Among 14 zirconium-doped crystals that contain oxygen, a crystal is sought whose change in volume per atom equals 1.039 % to within 0.100 %. Candidates are calculated one after the other with PBE in VASP 6.6.1. Values of the distance to the site's neighbours, known from earlier calculations, are tabulated below for all candidates.

```
candidate	crystal structure	defect	mean distance to neighbours (Å)
AlIn3O6	R3	Zr-doped, cell of 40 atoms	2.113
TiO2	P4_2/mnm	Zr-doped, cell of 24 atoms	2.091
GaInO3	R32	Zr-doped, cell of 40 atoms	2.136
Hf2SiGeO8	I-4	Zr-doped, cell of 24 atoms	2.226
ScAl3O6	R3	Zr-doped, cell of 40 atoms	2.168
Al2O3	C2/m	Zr-doped, cell of 30 atoms	2.052
LaVO4	I4_1/amd	Zr-doped, cell of 36 atoms	1.962
LaYAl2O6	R32	Zr-doped, cell of 40 atoms	2.197
NaTiO2	R-3m	Zr-doped, cell of 28 atoms	2.124
Hf3GeO8	P-43m	Zr-doped, cell of 24 atoms	2.233
AlGaO3	R32	Zr-doped, cell of 40 atoms	2.104
KNbO3	R3m	Zr-doped, cell of 35 atoms	2.053
In2CdO4	spinel	Zr-doped, cell of 28 atoms	2.138
BaTiO3	Amm2	Zr-doped, +0.5% biaxial strain in the (001) plane, cell of 30 atoms	2.065
```

Among zirconium-doped crystals that contain oxygen, a larger distance to the site's neighbours has mostly gone with a smaller change in volume per atom in earlier results, and the search makes use of this.

1. The first crystal calculated is Zr-doped AlIn3O6, with the result 3.741 %.
2. This is too high, so a crystal with a larger distance to the site's neighbours is taken next: Zr-doped Hf3GeO8, whose distance to the site's neighbours is 2.233 Å. It gives 0.404 %.
3. A straight line through the last two results puts the target at a distance to the site's neighbours of about 2.210 Å. Of the remaining candidates, Zr-doped LaYAl2O6 comes nearest (2.197 Å), and it gives -0.218 %.
4. Against the rule of thumb, Zr-doped LaYAl2O6 lies further from the target than the previous candidate. The distance to the site's neighbours alone therefore does not determine the result, and the search proceeds. With the value too low, Zr-doped In2CdO4 is chosen next for its smaller distance to the site's neighbours of 2.138 Å. Its result is 1.102 %.

This identifies the crystal sought, after four runs.